## Finding a crystal with a given volume per atom among crystals of space group Cmmm

Among 9 crystals of space group Cmmm, we looked for a crystal whose volume per atom came to 12.9 Å³, to within 0.4 Å³, running PET-OMat-S in UPET 0.3.1 for one candidate at a time.

The mean atomic mass of every candidate was already known and was listed as follows.

```
candidate,mean atomic mass (u)
Cu2PbO3,63.71
VMoSi4,43.21
SiGe3O8,31.16
MnNiCl4,42.57
Al4RuMo,50.82
ScSbO4,38.45
CdCo6Hg2Si3,79.29
V8N5,36.74
Sb,121.76
```

We relied on a trend from earlier results for crystals of space group Cmmm: a higher mean atomic mass mostly came with a larger volume per atom.

First up was SiGe3O8. Its volume per atom was 9.3 Å³. Since the result was below the target, we moved to a higher mean atomic mass and took Al4RuMo (50.82 u), which gave 14.8 Å³. Going by a straight line through the two latest results, we wanted a mean atomic mass near 44.03 u. That pointed to VMoSi4, with 43.21 u, which gave 13.3 Å³. That result met the target, and we were done after three runs.